Starting from 15 crystals that contain tungsten, candidates were calculated one by one with PBEsol in GPAW 26.7.0 to find one with a density of states near the Fermi level of 0.44 states/eV per atom, within 0.02 states/eV per atom. Before the search, the volume per atom of each candidate was already known from earlier calculations:

| candidate | volume per atom (Å³) |
|---|---|
| ReW (CsCl type) | 15.155 |
| Cr3Al2WC2 (P3m1) | 11.452 |
| CuW2 (fluorite) | 15.921 |
| TaWC2 (Imm2) | 10.784 |
| TiAl6W (C2/m) | 15.124 |
| ZrTaW (Imma) | 18.875 |
| TaW2Mo3 (Pm) | 15.783 |
| Al2W (I4/mmm) | 15.153 |
| TiNbWC3 (P3m1) | 10.363 |
| WMo (Cmme) | 15.511 |
| Zr2W3N5 (P-6m2) | 10.743 |
| TaW3 (Pm-3n) | 16.442 |
| ZrW4C5 (P-6m2) | 10.736 |
| BaWO3 (cubic perovskite) | 13.049 |
| W2Mo3 (C2/m) | 15.463 |

For crystals that contain tungsten, earlier results indicated that the density of states near the Fermi level is mostly higher where the volume per atom is larger. This was used to pick candidates.

First, TiAl6W was calculated, giving 0.24 states/eV per atom. To raise the value, a larger volume per atom was needed. TaW3, with a volume per atom of 16.442 Å³, came next and gave 0.66 states/eV per atom. From the last two results, a straight line pointed to a volume per atom of about 15.752 Å³. The remaining crystal closest to this was TaW2Mo3, with 15.783 Å³. Its result was 0.45 states/eV per atom. With this, the crystal matching 0.44 states/eV per atom had been found, after three runs.